Let us find the pressure at which RhRu (C2) reaches a mean nearest-neighbour distance of 2.629 Å, to within 0.002 Å. We try settings one at a time, calculating each with UPET 0.3.1 at the PET-OMAD-S level. The available settings are limited to 0, 4, 8, 12 and 16 GPa.

At 0 GPa, the first calculation gives 2.638 Å. The current value is too high, and pressure usually brings the atoms closer together. Both together point to 8 GPa as the next setting. Running it gives 2.619 Å. Drawing a straight line through the last two points, we expect the target near 3.8 GPa. We run the closest setting, 4 GPa, and get 2.628 Å. That is close enough to the target of 2.629 Å, and we can stop.